Target: an in-plane Young's modulus of 23.71 N/m, within 4.00 N/m. Candidates: 11 single layers. Each is calculated in turn with PBEsol in VASP. The mean nearest-neighbour distance of each candidate is known from earlier calculations. The values are listed below.

| candidate | mean nearest-neighbour distance (Å) |
|---|---|
| TaSbC2 | 2.088 |
| WO2 | 2.040 |
| Ge2Sn2P2IBr | 2.599 |
| CsF | 2.864 |
| VSbC2 | 1.992 |
| Ta2SiTe2 | 2.630 |
| WMoSe4 | 2.520 |
| ZrSnS4 | 2.547 |
| GeSnSe2 | 2.601 |
| NbSbC2 | 2.088 |
| CrClO | 2.079 |

Among single layers, a larger mean nearest-neighbour distance mostly goes with a lower in-plane Young's modulus. Earlier results show this. The search uses it as a guide.

First, NbSbC2 is tried. Its in-plane Young's modulus is 131.12 N/m.

Too high. The next pick is Ta2SiTe2, whose mean nearest-neighbour distance is larger, at 2.630 Å. It gives 120.61 N/m.

The last result is too high. A crystal with a larger mean nearest-neighbour distance is next. This is CsF, with a mean nearest-neighbour distance of 2.864 Å. It gives 25.76 N/m.

This is the crystal looked for. The search concludes.